# Among crystals of space group R3m, a crystal with the wanted effective electron mass

Goal: find, among 13 crystals of space group R3m, a crystal whose effective electron mass is 0.351 mₑ give or take 0.030 mₑ. Method: LDA, code: SIESTA 5.4.2, one crystal per run. Keep in mind that the geometries were taken from a PBEsol relaxation done beforehand. For each candidate, the band gap is known from earlier calculations and is given in the following table.

| candidate | band gap (eV) |
|---|---|
| Zn4CdS5 | 1.628 |
| Rb2TeI3Cl3 | 1.726 |
| Al2AsP | 1.286 |
| Al3Ga4As7 | 0.771 |
| K2TeI3Cl3 | 1.664 |
| Sc2ZnO4 | 2.659 |
| Zn4CdTe5 | 0.889 |
| TaCu3SeS3 | 1.775 |
| Ti2Pt2SiGe | 0.873 |
| AlGa4P5 | 1.450 |
| Cs2TeI3Cl3 | 1.830 |
| Al4GaSb5 | 0.602 |
| AlGa2In2P5 | 0.873 |

Among crystals of space group R3m, a larger band gap mostly goes with a larger effective electron mass, according to earlier results. This tells us where to look first.

We begin with TaCu3SeS3 and obtain 1.098 mₑ.

Above target, so we go to Al4GaSb5, whose band gap is smaller at 0.602 eV. Result: 0.062 mₑ.

The linear estimate says a band gap of about 0.929 eV. We pick Zn4CdTe5, whose band gap of 0.889 eV is the closest available, and obtain 0.072 mₑ.

Below target, so we go to AlGa4P5, whose band gap is larger at 1.450 eV. Result: 0.332 mₑ.

That is within the tolerance, so this is the crystal we were looking for.